### Matching a wanted mean nearest-neighbour distance among crystals of three elements

Goal: find which of 13 crystals of three elements has a mean nearest-neighbour distance of 2.399 Å, within 0.030 Å. Candidates are calculated one at a time with r2SCAN in the unnamed code.

Known mean atomic masses of the candidates:

```
candidate  structure  mean atomic mass (u)
GeSnO4        I4_1md                 42.56
HfWO5             Pm                 63.19
Ti3NbMn4        Pmmm                 57.03
Zr2HfN3       I4/mmm                 67.16
MgGa2O4         Imma                 32.54
Co2RuMo       P4/mmm                 78.72
Zn5CdS6         P3m1                 52.64
Hf3SnSe8          P2                107.16
Ti5VO10         Amm2                 28.14
CaAlGe         P-6m2                 46.56
PdIr3Si4          Pm                 99.43
TiVB2         P4/mmm                 30.11
HfMoN2          P312                 75.61
```

The choice is guided by earlier results for crystals of three elements: there, a higher mean atomic mass mostly means a larger mean nearest-neighbour distance. Run 1, HfWO5: 1.887 Å. The result is below the target, so the next candidate has a higher mean atomic mass. Hf3SnSe8, at 107.16 u, gives 2.626 Å. A straight line through the last two results meets the target at a mean atomic mass of about 93.65 u, so we calculate PdIr3Si4, the nearest remaining at 99.43 u, and get 2.397 Å. This crystal is therefore the one looked for. Search complete after three runs.